One candidate at a time, LAK runs in VASP 6.6.1 look for a crystal among 11 crystals that contain indium with a band gap of 0.773 eV, within 0.090 eV. The volume per atom of every candidate is known from earlier calculations and listed below.

| candidate | structure | volume per atom (Å³) |
|---|---|---|
| Al2GaInN4 | Cm | 12.2 |
| SrAl2In2 | Imm2 | 26.2 |
| In2BiP | R3m | 33.7 |
| GaInN2 | P-4m2 | 13.9 |
| Sc3InO | Pm-3m | 18.3 |
| In2SbAs | P-4m2 | 33.7 |
| Ga2InBN4 | Pm | 11.3 |
| Sc2Ga2InN5 | R-3m | 11.1 |
| InBSbAs | R3m | 24.4 |
| GaIn2AsP2 | P3m1 | 25.8 |
| In2AsP | P-4m2 | 28.2 |

Among crystals that contain indium, those whose volume per atom is larger have mostly shown a smaller band gap in earlier results. The search uses this as a guide.

1. The first candidate, Sc3InO, gives 0.000 eV.
2. The result is too low. Next comes Sc2Ga2InN5, whose volume per atom is smaller (11.1 Å³). It gives 2.259 eV.
3. Linear estimate: a volume per atom of about 15.8 Å³. Nearest remaining candidate GaInN2 (13.9 Å³), result 0.821 eV.

The result meets the target of 0.773 eV, which ends the search with this crystal.